The ionisation energy of CdTe (wurtzite) depends on the thickness of a film with (11-20) faces. Runs with PBEsol in Quantum ESPRESSO 7.5 are used to find where it comes to 5.473 eV, within 0.008 eV. Runs can only be done at 6.9, 9.2, 11.5 and 13.8 Å. Nothing in between is available.

Starting at 13.8 Å, the calculation returns 5.320 eV. Run 1 was at an end of the available range. The value was too low. The search continues on the one remaining side. Setting 9.2 Å gives 5.411 eV.

The target is still ahead in the same direction. At 6.9 Å, the result is 5.473 eV. The target of 5.473 eV is met within the tolerance, and the search finishes after three runs.

The table lists all runs described above, in the order in which they were made.

```
thickness (Å)  ionisation energy (eV)
13.8                            5.320
9.2                             5.411
6.9                             5.473
```